**Finding the strain along [111] under uniaxial stress at which BP (zinc blende) reaches a given minimum direct gap**

I looked for the strain along [111] under uniaxial stress at which the minimum direct gap of BP (zinc blende) comes to 3.436 eV, within 0.009 eV, using PBE+D3(BJ) in VASP. We can only run the calculations at -1.5, -1, -0.5 and 0 %.

The first setting is -1.5 %. The result is 3.259 eV. With the first run at the limit of the range giving a value that was too low, every remaining setting lies on one side of it. Next in line was -0.5 %, which gave 3.376 eV. Drawing a straight line through the last two results puts the target near +0.01 %. I ran the nearest setting, 0 %, and got 3.434 eV. This lies within the tolerance of the target, which ends the search.